The aim here is to find the biaxial strain in the (010) plane at which ZrHfSi2 (Pmc2_1) attains a mean nearest-neighbour distance of 2.586 Å, to within 0.001 Å. The mean nearest-neighbour distance is computed with SevenNet-l3i5 in SevenNet. It should be kept in mind that the calculations were restricted to -0.8, 0, +0.8 and +1.6 %.

Starting at 0 %, the result is 2.599 Å.
The current value is too high, and the physics offers a clear guide here: stretching a crystal usually moves its atoms apart. Following this, the search turns to -0.8 %, where the value is 2.586 Å.
This meets the target of 2.586 Å within the tolerance, which concludes the search after two runs.